# Which of the films with (11-20) faces has the wanted electron affinity

The task: among 9 films with (11-20) faces, find one with an electron affinity of 3.060 eV, give or take 0.080 eV. Each candidate is calculated separately with PBE, using GPAW. The table below lists the band gap of each candidate, known from earlier calculations.

\begin{tabular}{lrrr}
\hline
candidate & crystal structure & film & band gap (eV) \\
\hline
PdTeSe(11-20) & P3m1 & 4.0 Å & 0.4 \\
LuYBiAs(11-20) & R3m & 4.2 Å & 0.7 \\
Al2CS(11-20) & P3m1 & 5.2 Å & 0.8 \\
ZnCd2Te3(11-20) & P3m1 & 4.6 Å & 2.0 \\
KNaCl2(11-20) & R-3m & 4.3 Å & 4.6 \\
LiAlS2(11-20) & R3m & 5.7 Å & 2.1 \\
SnPbSeS(11-20) & R3m & 8.5 Å & 1.0 \\
MnCdS2(11-20) & R3m & 4.1 Å & 0.6 \\
Na2PtC2(11-20) & P-3m1 & 4.5 Å & 0.8 \\
\hline
\end{tabular}

Earlier results for films with (11-20) faces show that those with a larger band gap mostly have a smaller electron affinity. We use this to guide the choice.

1. Our first calculation is for MnCdS2(11-20), and it gives an electron affinity of 4.204 eV.
2. Too high a result points to a larger band gap, and LiAlS2(11-20), at 2.1 eV, is calculated next, yielding 4.061 eV.
3. That's above the target. Next is KNaCl2(11-20), whose band gap is larger at 4.6 eV, and it gives 1.663 eV.

At this point the exercise has a clear outcome. Following the rule, the wanted crystal should have a band gap from 2.1 eV to 4.6 eV, but no untried candidate lies in that interval. Of the crystals we did compute, LiAlS2(11-20) came nearest, with 4.061 eV. In all, the search took three runs.